At which biaxial strain in the (001) plane does the mean nearest-neighbour distance of HfSi5N8 (I-4) come to 1.7540 Å, within 0.0006 Å? This question is answered here with r2SCAN calculations in VASP. Only the settings 0, +1, +2 and +3 % were available for the runs.

A first run was made at +2 % and gave 1.7615 Å.

It is known that stretching a crystal usually moves its atoms apart. As the current value was too high, this pointed towards +1 %, and that run returned 1.7575 Å.

The last two runs give a straight line that meets the target at roughly +0.1 %, and the run at the closest available setting, 0 %, gives 1.7537 Å.

As this falls within the allowed deviation from 1.7540 Å, the search stopped here, having taken three runs in total.